Locating a desired formation energy among crystals of three elements

Among 12 crystals of three elements, one with a formation energy of −0.6205 eV/atom, within 0.0900 eV/atom, was sought by calculating candidates in sequence with MACE 0.3.16 and MACE-MPA-0.

I list below the mean nearest-neighbour distance of the candidates, as known from earlier calculations.

```json
[
  {"candidate": "FePdAs (P-62m)", "mean nearest-neighbour distance (Å)": 2.568},
  {"candidate": "Hf6CO (P312)", "mean nearest-neighbour distance (Å)": 2.244},
  {"candidate": "MnFe4Pd5 (P2/m)", "mean nearest-neighbour distance (Å)": 2.680},
  {"candidate": "NaNbO2 (P6_3/mmc)", "mean nearest-neighbour distance (Å)": 2.219},
  {"candidate": "Cr3ReSi4 (R3)", "mean nearest-neighbour distance (Å)": 2.374},
  {"candidate": "NbNi4P2 (P4_2/mnm)", "mean nearest-neighbour distance (Å)": 2.274},
  {"candidate": "ZnSnO3 (Pnma)", "mean nearest-neighbour distance (Å)": 2.045},
  {"candidate": "Hf3TiN4 (R-3m)", "mean nearest-neighbour distance (Å)": 2.227},
  {"candidate": "HfPbO4 (P-4m2)", "mean nearest-neighbour distance (Å)": 2.112},
  {"candidate": "NiPdSn8 (C222)", "mean nearest-neighbour distance (Å)": 2.740},
  {"candidate": "AlCu2Mo (F-43m)", "mean nearest-neighbour distance (Å)": 2.592},
  {"candidate": "Ta2VN3 (P-6)", "mean nearest-neighbour distance (Å)": 2.039}
]
```

The choice was guided by earlier results for crystals of three elements, in which a larger mean nearest-neighbour distance mostly came with a higher formation energy. A first calculation for HfPbO4 gave −2.2572 eV/atom. This is too low, so I turned to a crystal with a larger mean nearest-neighbour distance: FePdAs, whose mean nearest-neighbour distance is 2.568 Å. It gave −0.0467 eV/atom. From the last two results, a linear estimate pointed to a mean nearest-neighbour distance of about 2.450 Å. Among the remaining candidates, Cr3ReSi4 was closest, with 2.374 Å, and its result was −0.3373 eV/atom. A straight line through the last two results put the target at a mean nearest-neighbour distance of about 2.185 Å. Of the remaining candidates, NaNbO2 came nearest (2.219 Å) and gave −2.2476 eV/atom. I estimated the required mean nearest-neighbour distance at about 2.351 Å with a straight line through the last two points. NbNi4P2, at 2.274 Å, was the closest match left and gave −0.6310 eV/atom. This crystal is the one that was sought, and the search ended after five runs.